**Finding the right biaxial strain in the (100) plane for a chosen density in TiNb2N3 (Immm)**

We look for the biaxial strain in the (100) plane that gives TiNb2N3 (Immm) a density of 7.67 g/cm³, within 0.03 g/cm³. Each run is an r2SCAN calculation in the unnamed code. Runs were possible at a fixed set of settings only. These were -3, -1.5, 0, +1.5 and +3 %.

The search begins at 0 %, with a result of 7.39 g/cm³.

It is known that stretching a crystal usually lowers its density. With the value too low, the search turns to −1.5 %. The result there is 7.53 g/cm³.

Draw a straight line through the last two points. It reaches the target near −3.0 %. At −3 %, the nearest option, the result is 7.66 g/cm³.

That is within the tolerance, and the search ends.